Crystals of three elements screened for a given band gap

It is to be determined which of 11 crystals of three elements reaches a band gap of 2.3 eV, with a tolerance of 0.1 eV. The calculations are run one candidate at a time in GPAW, with PBEsol. The calculations were done on structures that had previously been relaxed with LDA.

The mean atomic mass is already known for each candidate and is listed below.

\begin{tabular}{lrr}
\hline
candidate & structure & mean atomic mass (u) \\
\hline
ScCoSi & Pnma & 44 \\
AgNO3 & R-3c & 34 \\
GaInCo4 & P-6m2 & 70 \\
Si3SnO8 & C2/m & 28 \\
Mn2P2O7 & C2/m & 26 \\
MgZnO2 & P3m1 & 30 \\
TiPbO4 & Cmmm & 53 \\
Si2SnO6 & C2 & 30 \\
SiGe3O8 & Immm & 31 \\
ZnSnP2 & Pmn2\_1 & 62 \\
CoNiSi4 & C2/m & 38 \\
\hline
\end{tabular}

The candidates were chosen with the help of a trend seen in earlier results for crystals of three elements: where the mean atomic mass is higher, the band gap is mostly smaller.

First, Si2SnO6 is tried, giving 3.5 eV. With the result above the target, CoNiSi4 is calculated next, as its mean atomic mass of 38 u is higher. This yields 0.0 eV. Following a straight line through the last two results, a mean atomic mass of about 33 u should fit. AgNO3, with 34 u, is the nearest remaining and gives 1.5 eV. The linear estimate from the last two results is a mean atomic mass of about 32 u. The remaining candidate nearest to that is SiGe3O8, at 31 u, and it gave 2.3 eV. The search is complete at this point. The crystal sought is this one, found after four runs.